# Screening crystals that contain osmium for a given mean nearest-neighbour distance

The question here is which of 8 crystals that contain osmium has a mean nearest-neighbour distance of 2.817 Å, within 0.040 Å. The mean nearest-neighbour distance was calculated with rev-vdW-DF2 in CP2K, for one candidate at a time. The following table gives the known mean atomic mass of each candidate.

| candidate | structure | mean atomic mass (u) |
|---|---|---|
| ZrOs | CsCl type | 141 |
| OsO4 | C2/c | 51 |
| TiOs | CsCl type | 119 |
| CsOs2O6 | Fd-3m | 68 |
| OsSi | CsCl type | 109 |
| HfOs | CsCl type | 184 |
| Os2N3F3 | C2 | 60 |
| OsAsS | P2_1/c | 99 |

The choice is guided by earlier results for crystals that contain osmium: those with a higher mean atomic mass mostly also have a larger mean nearest-neighbour distance.

1. A first calculation for TiOs gives 2.669 Å.
2. This is too low, so the next candidate should have a higher mean atomic mass. We chose ZrOs, with a mean atomic mass of 141 u, which gives 2.837 Å.

This crystal therefore meets the requirement, and no further candidates need to be calculated.